## How the strain along [100] under uniaxial stress sets the volume per atom of FeCo (Cmmm)

The aim here is to find the strain along [100] under uniaxial stress at which FeCo (Cmmm) has a volume per atom of 11.14 Å³, give or take 0.01 Å³, using calculations with PBEsol in GPAW 26.7.0. The calculations can only be run at a fixed set of settings, however: 0, +1.5, +3 and +4.5 %.

A first calculation at 0 % comes out at 11.03 Å³. At this point the value is too low. It is well established that stretching a crystal usually gives it more volume, so +1.5 % is the sensible next step. It gives 11.07 Å³. If the last two results are joined by a straight line, the target lies at about +4.1 %. The nearest setting available, +4.5 %, gives 11.14 Å³. That is within the tolerance, so the search stops here.